### Searching crystals that contain germanium for a chosen formation energy

Task: pick out, from 11 crystals that contain germanium, one with a formation energy of -0.425 eV/atom (within 0.100 eV/atom). The formation energy comes from PBEsol runs in VASP 6.6.1, one crystal per run. We start from known values. Earlier calculations give the volume per atom listed here for each candidate.

```
candidate	structure	volume per atom (Å³)
Si7Ge4Sn	Cm	21.9
GePb6C5	R3	20.2
ZrHfGe2O8	P-1	10.9
MnNi2Ge	Heusler	11.7
Ge5Se4O	I4/mmm	20.1
GeSn3Te3Se	R3m	29.4
ZrHf2GeO8	I-42m	10.7
WSi2GeO8	C2/m	9.2
Si4GeC3	P-4m2	12.3
MgGeSbN	P3m1	20.5
WGe2SnO8	Cmm2	10.8
```

In crystals that contain germanium, volume per atom and formation energy mostly move together. Those with a larger volume per atom tend to have a higher formation energy. We choose with this in mind.

Our first choice is GePb6C5. The calculation gives 1.353 eV/atom. That is too high. So we pick a crystal with a smaller volume per atom: MnNi2Ge, whose volume per atom is 11.7 Å³. It gives -0.243 eV/atom. Drawing a straight line through the last two results suggests a volume per atom of about 10.7 Å³. Next is ZrHf2GeO8, which comes nearest with 10.7 Å³. It returns -3.178 eV/atom. A larger volume per atom should bring the value up. So we try ZrHfGe2O8, at 10.9 Å³. The result is -2.603 eV/atom. The search ends here without a match. The results so far and the rule behind the search suggest that the wanted crystal should have a volume per atom between 10.9 Å³ and 11.7 Å³. None of the untried candidates falls in that range. The closest result was that of MnNi2Ge, at -0.243 eV/atom.